A target volume per atom among crystals of space group P-43m

One at a time, 10 crystals of space group P-43m are calculated with PBE in VASP until one has a volume per atom of 6.2 Å³, within 1.0 Å³. The candidates, with their known mean atomic mass:

```
candidate,mean atomic mass (u)
MoSi7,36.6
WC4,46.4
Mg4BrO3,28.1
BC7,11.9
Nb3As4,82.6
CoBr4,75.7
CaGe4N,57.4
BeCd3S4,59.3
Na4Os,56.4
Hf5F,151.9
```

Earlier results suggest a rule for crystals of space group P-43m. Those with a higher mean atomic mass mostly show a larger volume per atom, and the next candidate is picked accordingly. First candidate: CaGe4N. It gives 25.1 Å³. Too high. The next candidate should have a lower mean atomic mass, so BC7 (11.9 u) is tried. It gives 5.9 Å³. That result meets the target of 6.2 Å³, and the search stops after two runs.